We look for the shear strain between [001] and [100] that brings the minimum direct gap of Ge2SiN4 (Imma) to 2.006 eV, within 0.010 eV, using LDA calculations in CP2K. All calculations use structures relaxed earlier with PBEsol. Runs are possible only at the following settings: 0, +1.8, +3.6 and +5.4 %.

First run: 0 %, giving 2.244 eV.

The value from the first run, taken at an end of the range, is too high. This leaves the settings on one side only, and +1.8 % comes next, giving 2.237 eV.

The change was in the right direction but too small, so the next run is further on, at +5.4 %. It gives 2.004 eV.

The result is close enough to 2.006 eV, and the search is complete after three runs.

By interpolation, the setting for exactly 2.006 eV is about +5.37 %.

In order, the runs were as follows.

| strain (%) | minimum direct gap (eV) |
|---|---|
| 0 | 2.244 |
| 1.8 | 2.237 |
| 5.4 | 2.004 |